The question here is at which strain along [010] under uniaxial stress the volume per atom of In2Cu2Se3S (C2) reaches 23.833 Å³, to within 0.005 Å³. We answer it with WC calculations in SIESTA. The available settings are -0.8, 0, +0.8 and +1.6 %. Any answer therefore has to be one of these values.

To start, we try 0 %, which gives 23.799 Å³. The result so far is too low. Since stretching a crystal usually gives it more volume, the next setting should lie on the side that corrects this, so we ran +0.8 %, which gave 23.831 Å³. That is what we were looking for. The run at +0.8 % gives 23.831 Å³, and the search is finished after two runs.